Which biaxial strain in the (0001) plane gives YAlO3 (R-3c) a volume per atom of 9.825 Å³, within 0.030 Å³? Runs with PET-MAD-S 1.6 in UPET are used to find it. Runs are available only at -2, -1, 0, +1 and +2 %.

Run one is at 0 % and gives 10.121 Å³.

The last result was too high. The next setting was chosen on the side indicated by a known effect. That effect is that stretching a crystal usually gives it more volume. With −2 %, the value is 9.813 Å³.

The target of 9.825 Å³ is reached within the tolerance. The search ends here after two runs.